**Which of the titanium vacancies has the defect formation energy I am after**

Target: a defect formation energy of 14.691 eV, within 0.500 eV, among 10 titanium vacancies. Calculations are PBEsol in VASP, one candidate per run.

The outward shift of the neighbours for every candidate is known from previous runs. Here they are:

```
candidate	crystal structure	defect	mean outward shift of neighbours (Å)
Ti3TaAl8	Imm2	Ti vacancy (site 3 of 3), cell of 23 atoms	-0.021
Ti4MoN5	C2/m	Ti vacancy (site 1 of 2), cell of 29 atoms	0.057
TiNbAl6	Cmmm	Ti vacancy, cell of 31 atoms	-0.007
Zr3Hf2TiN6	P3m1	Ti vacancy, cell of 47 atoms	0.097
Ti5Sn3	P6_3/mcm	Ti vacancy (15-fold site), cell of 31 atoms	0.004
Ti4BS2N	P-3m1	Ti vacancy (6-fold site), cell of 31 atoms	-0.031
ZrTi3O8	Cmmm	Ti vacancy (site 2 of 2), cell of 23 atoms	0.201
BaTiO3	P4mm	Ti vacancy, cell of 29 atoms	0.190
ZrTi2Pb3O9	Cmm2	Ti vacancy, cell of 29 atoms	0.301
HfTiNb2N4	Pmm2	Ti vacancy, cell of 31 atoms	0.087
```

For titanium vacancies, earlier results suggest that when the outward shift of the neighbours is larger, the defect formation energy is mostly higher as well. That guides my next pick.

I started with the Ti vacancy in Ti4BS2N and got 5.613 eV. The result is below the target, so I picked the Ti vacancy in BaTiO3, with a larger outward shift of the neighbours of 0.190 Å. Result: 14.559 eV. This is within tolerance, so the search ends here after two runs.